Among 11 crystals of space group C2/m, one with an effective electron mass of 0.468 mₑ, within 0.020 mₑ, is to be found. Candidates are calculated one at a time with GLLB-SC in GPAW. Relaxation of the structures was done earlier, with PBEsol, a different method. The candidates and their minimum direct gap, taken from earlier calculations:

```
candidate,minimum direct gap (eV)
ZnSiO3,5.2
GaAl3N4,4.4
Al3InN4,3.4
ScGaO3,6.3
Li5SbO5,6.0
YAl3N4,3.6
HfSiGe4N8,2.1
Zn3Sb2S2Cl8,4.6
Be3CdF8,9.3
Ru3OsP8,1.5
Zn3CdF8,6.3
```

Previous results for crystals of space group C2/m indicate that a larger minimum direct gap mostly comes with a larger effective electron mass. Candidates were chosen with this in mind. The first candidate is Be3CdF8, with an effective electron mass of 0.731 mₑ. The result is too high, so a crystal with a smaller minimum direct gap is taken next: ScGaO3, with 6.3 eV. It gives 0.471 mₑ. The crystal sought has been found.